### Finding the strain along [001] under uniaxial stress that gives Ti2N2O (Cmc2_1) a chosen volume per atom

Task: find the strain along [001] under uniaxial stress that gives Ti2N2O (Cmc2_1) a volume per atom of 16.30 Å³, within 0.01 Å³. The answer comes from SevenNet-0 calculations done in SevenNet. Only -3, -2, -1 and 0 % are possible as settings for the runs.

A first run at 0 % gives 16.49 Å³. The current result is too high, and stretching a crystal usually gives it more volume. The search therefore continues with -2 %, which gives 16.30 Å³. This is within the tolerance, and the search ends after two runs.